# Finding the biaxial strain in the (001) plane that gives Ta6CN2 (C2/m) a chosen mean nearest-neighbour distance

My aim was to find the biaxial strain in the (001) plane for which the mean nearest-neighbour distance of Ta6CN2 (C2/m) comes to 2.149 Å with an accuracy of 0.001 Å. I did this with PBEsol in CP2K. My calculations are limited to the settings -2.4, -1.2, 0, +1.2 and +2.4 %.

My first run, at -2.4 %, gave 2.142 Å. The value so far was too low. Since stretching a crystal usually moves its atoms apart, I moved to -1.2 %, which gave 2.149 Å. That is close enough to the target of 2.149 Å, and the search ended after two runs.